Among 11 crystals that contain chlorine, which one reaches a band gap of 5.446 eV, to within 0.200 eV? Candidates are calculated one by one with optB88-vdW in VASP.

Here is the mean atomic mass of each candidate, known beforehand.

| candidate | structure | mean atomic mass (u) |
|---|---|---|
| Cs2SnPbCl6 | P4/mmm | 80.44 |
| NbSbCl | P3m1 | 83.37 |
| NaLi3Cl4 | Pm-3m | 23.20 |
| NaCl | rock salt | 29.22 |
| CdPbCl4 | P4/mmm | 76.90 |
| Hg2PCl | P3m1 | 116.90 |
| Sn2NCl | R-3m | 71.72 |
| InAuBrCl | Amm2 | 106.79 |
| Na3LiCl4 | Pm-3m | 27.21 |
| LiCl | wurtzite | 21.20 |
| NaLiCl2 | P4/mmm | 25.21 |

For crystals that contain chlorine, those whose mean atomic mass is higher have mostly had a band gap that is smaller, according to earlier results. That guides which candidate comes next. First candidate: InAuBrCl, with a band gap of 0.000 eV. That is too low, so the next candidate should have a lower mean atomic mass: Na3LiCl4, with 27.21 u. It gives 5.382 eV. This is the crystal that was looked for, so the search ends here.